**TaVCr3N5 (Cm): finding the strain along [010] under uniaxial stress that gives the wanted volume per atom**

At which strain along [010] under uniaxial stress does the volume per atom of TaVCr3N5 (Cm) reach 8.64 Å³, within 0.01 Å³? I answered this with PBEsol calculations in VASP. I have 0, +1.2, +2.4 and +3.6 % to choose from when setting up runs, and nothing in between.

The first run, at 0 %, gives 8.58 Å³. The result so far is too low. Since stretching a crystal usually gives it more volume, I moved to +1.2 %, which gives 8.64 Å³. That is within the tolerance, so the search ends here.